This part concerns PbSe (rock salt). Using PBE calculations in VASP 6.6.1, I search for the biaxial strain in the (001) plane at which its density is 7.69 g/cm³, give or take 0.02 g/cm³. My runs are restricted to -1.6, -0.8, 0, +0.8 and +1.6 %.

At 0 % I get 7.91 g/cm³. The value so far was too high. Since stretching a crystal usually lowers its density, I moved to +0.8 %, on the side this points to, and obtained 7.79 g/cm³.

The linear estimate from the last two runs is about +1.47 %. At +1.6 %, the nearest setting I can use, the result is 7.69 g/cm³. This is within the tolerance, so I stopped the search after three runs.

The table below lists all the runs I have described so far, in the order I made them.

```json
[
  {"strain (%)": 0, "density (g/cm³)": 7.91},
  {"strain (%)": 0.8, "density (g/cm³)": 7.79},
  {"strain (%)": 1.6, "density (g/cm³)": 7.69}
]
```